We require the thickness of a film with (010) faces that brings the ionisation energy of ZnCd3Se4 (Cm) to 5.94 eV (tolerance 0.01 eV). Runs were made with GPAW 26.7.0 at the PBEsol level. Only the settings 4.2, 6.3, 8.4 and 10.5 Å are available for calculation.

Starting at 6.3 Å, the value obtained is 5.85 eV. The value is below the target. With only one point the direction is unknown, so we tried 4.2 Å, which gives 5.93 eV. This meets the target of 5.94 eV within tolerance. The search is complete after two runs.